Using PBEsol in the unnamed plane-wave code, we work through 12 crystals that contain zirconium, one at a time, in search of a longitudinal speed of sound of 8.0 km/s within 0.2 km/s.

The table below lists the known mean atomic mass of every candidate.

```
candidate,structure,mean atomic mass (u)
ZrTaCu,I4mm,111.9
ZrTaSi2,R-3m,82.1
Cs4ZrHfI12,R-3m,129.1
ZrV2CN2,Imm2,38.9
ZrN,NiAs type,52.6
Zr2RuB,P6_3/mmc,73.6
ZrHf3CN3,Amm2,85.1
Ba4Zr3SnO12,P4/mmm,56.7
MgZr2As3Cl,P4/mmm,66.7
ZrZnCu2Se4,I-4,74.9
Zr2Hf2O,P4/mmm,111.1
ZrHfO4,I-4m2,55.6
```

The choice follows a trend from earlier results for crystals that contain zirconium: where the mean atomic mass is higher, the longitudinal speed of sound is mostly lower. Our first calculation, for ZrHf3CN3, gives a longitudinal speed of sound of 6.5 km/s. The value falls short of the target, so we move to MgZr2As3Cl, whose mean atomic mass of 66.7 u is lower. It gives 5.3 km/s. Contrary to the rule of thumb, MgZr2As3Cl takes the result further from the target, which shows that the mean atomic mass is not all that counts. To bring the result up, we take a crystal with a lower mean atomic mass, namely ZrV2CN2 at 38.9 u. Its result is 8.5 km/s. Drawing a straight line through the two latest results, we expect the target at a mean atomic mass of about 43.2 u. We take ZrN, at 52.6 u the closest left, and obtain 8.0 km/s. This crystal is the one the search looks for, so it ends here.